The question is which of 10 crystals of space group C222 has a density of 7.574 g/cm³, within 0.200 g/cm³. I calculate the density with PET-MAD-S 1.6 in UPET 0.3.1, one candidate at a time. Here is the known mean atomic mass of every candidate.

```
candidate  mean atomic mass (u)
Ti2VWSi8                     46
ZnBe2H6                      10
Si2SnO6                      30
Al3AsP2                      36
In3As2P                      88
Sr2YTaF12                    42
Hf3TiSi8                     67
CuPdSn8                     112
TiV2Si6                      35
PdPtSn8                     125
```

The choice follows a trend from earlier results for crystals of space group C222: a higher mean atomic mass mostly comes with a higher density.

The first candidate is Ti2VWSi8, with a density of 5.777 g/cm³. The result falls short, so a crystal with a higher mean atomic mass comes next. For Hf3TiSi8 (67 u) I get 7.203 g/cm³. Too low, so I move to a higher mean atomic mass. In3As2P has 88 u and comes out at 5.289 g/cm³. In3As2P goes the wrong way, contrary to the rule of thumb. The mean atomic mass alone does not decide the result. Since the result lies below the target, I pick PdPtSn8, whose mean atomic mass is higher at 125 u. It gives 8.617 g/cm³. A linear estimate places the target at a mean atomic mass near 113 u. Among the remaining crystals, CuPdSn8 with 112 u is closest. It gives 7.700 g/cm³. That is within the tolerance, so this is the crystal the search was for.